## Volume per atom of TiNbO4 (Cmmm) as a function of strain along [001] under uniaxial stress

For TiNbO4 (Cmmm), we searched for the strain along [001] under uniaxial stress at which the volume per atom equals 11.46 Å³ to within 0.01 Å³, using PBE as implemented in VASP. Runs could be performed only at 0, +1, +2 and +3 %.

The first run, at 0 %, gives 11.35 Å³. Our value is too low. We know that stretching a crystal usually gives it more volume, so the next setting to try is +2 %, and it yields 11.43 Å³. Fitting a straight line to the last two points gives an estimate of about +2.8 %. The next run is at the nearest available setting, +3 %, and gives 11.46 Å³. At +3 %, the result of 11.46 Å³ lies within the tolerance, and the search ends after three runs.